## Matching a chosen density among crystals that contain niobium: a worked exercise

There are 13 candidates, all of them crystals that contain niobium. We want one with a density of 9.652 g/cm³, accurate to 0.200 g/cm³. The calculations use MACE-MPA-0, run in MACE.

Each candidate's mean atomic mass is given below. These values are known before the search begins.

```
candidate           mean atomic mass (u)
TiNbAlRu (F-43m)                    67.2
Rb3NbO8 (I-42m)                     39.8
Nb3Ni8 (C2/m)                       68.0
TaNbSi (P3m1)                      100.6
Ti3Nb2Ru5 (P2/m)                    83.5
TaNbIn2Fe4 (R-3m)                   90.9
ZrTi2NbSi4 (Pm)                     49.0
NbMo3 (Cu3Au type)                  95.2
Sr2HfNbO6 (P4/mmm)                  54.3
Hf2Nb3VN6 (P3m1)                    64.2
NbZn3 (Cu3Au type)                  72.3
TaNb2Co8Ni (Pmm2)                   74.7
HfNbCrN3 (I4mm)                     60.9
```

Earlier results for crystals that contain niobium show a trend. Those with a higher mean atomic mass mostly have a higher density. We use this to guide the choice. First we take HfNbCrN3. Its density is 9.420 g/cm³. The last result lies below the target. We pick Hf2Nb3VN6, since its mean atomic mass of 64.2 u is higher. Its result is 9.791 g/cm³. This lies within the tolerance. The search therefore stops at this crystal.